### Ge2SeS (single layer): finding the right biaxial strain in its plane for a target minimum direct gap

Here's the question. At what biaxial strain in its plane does the minimum direct gap of Ge2SeS (single layer) reach 1.20 eV, within 0.01 eV? We answer it with PBEsol calculations in FLEUR. We can't pick any setting we like. We can run at 0, +1, +2 and +4 %, and only there.

First run: 0 %. Result: 1.05 eV.

Too low at the extreme setting. So we can drop that end and look only the other way. +2 % is next. The result is 1.20 eV.

That is close enough to 1.20 eV. The search is done after two runs.